Target: a formation energy of -0.514 eV/atom, within 0.090 eV/atom. Candidates: 9 crystals that contain silicon. Method: SevenNet-l3i5 in SevenNet, one candidate at a time. The following table gives the known volume per atom of the candidates. All values are from earlier calculations.

| candidate | volume per atom (Å³) |
|---|---|
| LiSi (Fd-3m) | 15.174 |
| SiTeS (I2_12_12_1) | 29.445 |
| TiNiSi4 (Amm2) | 13.373 |
| Ru4Si3Ge (Pm) | 14.206 |
| LuNbSiGeO8 (I-4m2) | 11.553 |
| CoWSi4 (P4/mmm) | 14.505 |
| VSi2 (Fddd) | 12.744 |
| Si3Sn5 (P3m1) | 29.593 |
| In2Si2O7 (C2/m) | 12.415 |

For crystals that contain silicon, earlier results link the two properties. Those with a larger volume per atom mostly have a higher formation energy. The next candidate is chosen on this basis.

First we calculate TiNiSi4. The formation energy is -0.314 eV/atom. The result is above the target. Next is LuNbSiGeO8, whose volume per atom is smaller, at 11.553 Å³. It gives -2.598 eV/atom. By a straight line through the last two points, the target lies at a volume per atom near 13.214 Å³. We pick VSi2, with 12.744 Å³. It gives -0.502 eV/atom. This crystal is the match. The search took three runs.